# Finding the pressure that gives MnS (NiAs type) a set maximum atomic spin moment

Task: find the pressure at which MnS (NiAs type) has a maximum atomic spin moment of 4.314 μB ± 0.030 μB, using HSE06 in the unnamed code. Structures were relaxed beforehand with PBE. Calculations are limited to the settings 0, 5, 10, 15 and 20 GPa.

Starting point: 20 GPa, giving 3.631 μB.
An extreme setting was tried first. Its result falls short of the target, which leaves settings on one side only. Next: 10 GPa, with 3.896 μB.
From a straight line through the last two points, the target lies at about −5.8 GPa. At 0 GPa, the nearest available setting, the run gives 4.296 μB.
That meets the target 4.314 μB within the tolerance. Search complete after three runs.